TiO2 (I4_1/amd): adjusting biaxial strain in the (001) plane to reach a required density

At which biaxial strain in the (001) plane does the density of TiO2 (I4_1/amd) reach 3.994 g/cm³, within 0.005 g/cm³? This is answered by calculations with Buckingham in LAMMPS. For this question, the available settings are -3, -2, -1 and 0 % only.

At 0 %, the starting point, the result is 3.900 g/cm³. Result so far: too low. Physical basis for the next step: stretching a crystal usually lowers its density. Next setting: −2 %, giving 3.969 g/cm³. A linear estimate gives about −2.7 %. The next run uses the nearest available setting, −3 %, and yields 3.997 g/cm³. The result lies within the tolerance of the target value, and the search stops after three runs.

The table that follows summarizes every run above, ordered as performed.

\begin{tabular}{lr}
\hline
strain (\%) & density (g/cm³) \\
\hline
0 & 3.900 \\
-2 & 3.969 \\
-3 & 3.997 \\
\hline
\end{tabular}